Which of the 9 films with (001) faces that contain chlorine has an ionisation energy of 6.655 eV, give or take 0.100 eV? I checked one candidate at a time with HSE06@PBE calculations in GPAW. These calculations start from structures that had already been relaxed with PBE.

I have listed the band gap for every candidate below, as known from earlier calculations.

```
candidate,crystal structure,film,band gap (eV)
KSClO3(001),–,"7 Å, S at the surface",3.58
KClO4(001),–,"7 Å, O at the surface",7.42
CsAgCl2(001),Cmcm,11.6 Å,4.20
CsClO4(001),F-43m,16.2 Å,7.08
AgCl(001),rock salt,16.8 Å,2.49
BiSeCl(001),Pnma,11.7 Å,2.35
Rb5H4Cl(001),I4/mmm,6.2 Å,3.66
Cd2P3Cl(001),C2/c,11.3 Å,0.42
KSeClO3(001),–,"7 Å, Se at the surface",2.35
```

Earlier results for films with (001) faces that contain chlorine show that those with a larger band gap mostly have a higher ionisation energy as well, so I used that to guide the choice.

CsClO4(001) came first and gave 8.372 eV. To bring the value down, I chose Rb5H4Cl(001), with a smaller band gap of 3.66 eV, and it gave 4.331 eV. With the result too low, CsAgCl2(001) came next because of its larger band gap (4.20 eV). It gave 6.664 eV. This one fits, and the search ended after three runs.